# Which pressure gives TaB2 (P6/mmm) the lattice parameter a we want?

At which pressure does the lattice parameter a of TaB2 (P6/mmm) reach 3.090 Å, to within 0.001 Å? Calculations with PBE in GPAW can answer that. Not every setting is open to calculation. Runs can be carried out at 0, 3, 6 and 9 GPa only.

Starting at 0 GPa, the calculation gives 3.099 Å.

The result so far is too high, and physics points the way: pressure usually shortens the lattice parameters. Moving accordingly to 3 GPa gives 3.090 Å. This lands close enough to the target of 3.090 Å, and the search stops there.